# Dependence of the Debye temperature of Ga4Sb3P (Amm2) on share of Ga replaced by Al

Target: Debye temperature of Ga4Sb3P (Amm2) equal to 300.44 K (tolerance 2.00 K). Varied: share of Ga replaced by Al. Method: PET-OMAD-S, UPET. The permitted settings are 0, 25, 50, 75 and 100 %. No other values can be requested.

The first run, at 0 %, gives 259.34 K. The search started at an end of the setting range. That run gave a value below the target, so the remaining candidates all lie on one side of it. 25 % is next and gives 266.44 K. Right direction, insufficient step. Next run at 50 %: 277.11 K. Continuing in the same direction, the run at 100 % gives 299.93 K. This is within the tolerance, and the search ends.